The biaxial strain in the (0001) plane at which the strain normal to the plane of ZrHfS4 (P-3m1) reaches −1.006 % within 0.090 % is sought. It is determined by PBE+D3(BJ) calculations with VASP. Calculations can be carried out only at -2.4, -1.2, +1.2 and +2.4 %.

The first run, at −1.2 %, gives 0.451 %.

It is known that a crystal that is stretched in a plane usually gets thinner across it. With the current value too high, +2.4 % was therefore chosen next, and −1.008 % was obtained.

With this, −1.006 % is matched within the tolerance after two runs, and the search is closed.